For Co4Rh (Immm), the share of Co replaced by Ni giving a maximum zone-centre vibration frequency of 222.16 cm⁻¹ within 0.60 cm⁻¹ is located with MACE-MPA-0 calculations in MACE. Calculations are available only at 25, 50, 75 and 100 %.

We start at 50 %, which gives 224.07 cm⁻¹. This is too high, and one run does not show which way to go, so a second run is made at 100 %. It gives 234.41 cm⁻¹. The last step went the wrong way, so the next run is at 25 %, on the other side. It gives 222.15 cm⁻¹. At 25 %, the result of 222.15 cm⁻¹ meets the target. The search took three runs.

The table below gives every run in chronological order.

| share replaced (%) | max. vibration at Γ (cm⁻¹) |
|---|---|
| 50 | 224.07 |
| 100 | 234.41 |
| 25 | 222.15 |